## The band gap on the k-point mesh of crystals of space group Cmce and the search for a target value

Among 10 crystals of space group Cmce, we search for one with a band gap on the k-point mesh of 3.22 eV within 0.10 eV, calculating each candidate separately with PBE+U in VASP 6.6.1. A gap below 0.1 eV counts as zero. The formation energy of each candidate is known from earlier calculations and is listed in the table below.

```
candidate	formation energy (eV/atom)
Ba3Cr2O7	-2.649
KSrFeO3	-2.233
Sr4Cr2O7	-2.791
Mn2Co3O8	-1.429
Y2NiO4	-3.084
Mg2V2CrO8	-2.586
MnBBiO4	-2.154
Gd3AlP3	-1.068
Sr2Tl2CoO6	-1.871
Ba2Eu2As2O	-1.594
```

Earlier results for crystals of space group Cmce show that those with a higher formation energy mostly have a smaller band gap on the k-point mesh. This was used to guide the choice of the next candidate.

The first candidate is Ba2Eu2As2O, and its band gap on the k-point mesh comes out as 0.82 eV. This is too low, so a crystal with a lower formation energy is next: Sr4Cr2O7, whose formation energy is -2.791 eV/atom. It gives 1.46 eV. Too low, so a crystal with a lower formation energy is tried: Y2NiO4, at -3.084 eV/atom, which gives 3.22 eV. This is within the tolerance, and the search ended after three runs with this crystal.